Which of these 14 crystals of space group P6_3mc has a transverse speed of sound of 1.694 km/s, within 0.100 km/s? We calculate the transverse speed of sound one candidate at a time with PBEsol in VASP 6.6.1.

This table gives the known mean atomic mass for every candidate.

```
candidate	mean atomic mass (u)
NaSnAs	72.21
LiMgSb	51.00
AlGaCO	31.18
CsSnAs	108.85
KSnP	62.93
SnC	65.36
TaNiGe	104.09
SiC	20.05
CaAuAs	103.99
KSnAs	77.58
CaAlSbO	51.20
RbSnAs	93.03
Ga4SbAs3	78.18
BeAuSb	109.25
```

Among crystals of space group P6_3mc, a higher mean atomic mass has mostly gone with a lower transverse speed of sound in earlier results. That guides which candidate we try. First up is Ga4SbAs3, which gives 2.653 km/s. Too high, which points to a higher mean atomic mass. RbSnAs, at 93.03 u, gives 1.877 km/s. From the last two results, a straight line gives a mean atomic mass of about 96.53 u. Closest among the rest is CaAuAs at 103.99 u, which gives 2.044 km/s. That run for CaAuAs moved away from the target. Mean atomic mass does not settle it by itself, and we carry on. Since that is too high, we choose BeAuSb, with a higher mean atomic mass of 109.25 u, and obtain 1.623 km/s. This is the crystal we were after, found after four runs.